Target: a density of 5.261 g/cm³, within 0.100 g/cm³, among 12 crystals that contain selenium. Candidates are computed one by one using RPBE+D4 in VASP.

The known mean atomic mass of each candidate:

```
candidate,structure,mean atomic mass (u)
PbSe,CsCl type,143.1
CdSe,rock salt,95.7
CdSe,wurtzite,95.7
CdSe,zinc blende,95.7
TaSe2,CdI2 type,113.0
PbSe,rock salt,143.1
SnSe,rock salt,98.8
TiSe2,CdI2 type,68.6
MoSe2,P6_3/mmc,84.6
SnSe2,CdI2 type,92.2
ZnSe,zinc blende,72.2
PtSe2,CdI2 type,117.7
```

The choice is guided by earlier results for crystals that contain selenium: where the mean atomic mass is higher, the density is mostly higher.

We start with CdSe (rock salt), which gives 7.062 g/cm³. Since the value is too high, we pick ZnSe with its lower mean atomic mass (72.2 u) and obtain 5.313 g/cm³. That matches 5.261 g/cm³ within tolerance, and this crystal is the one looked for, found after two runs.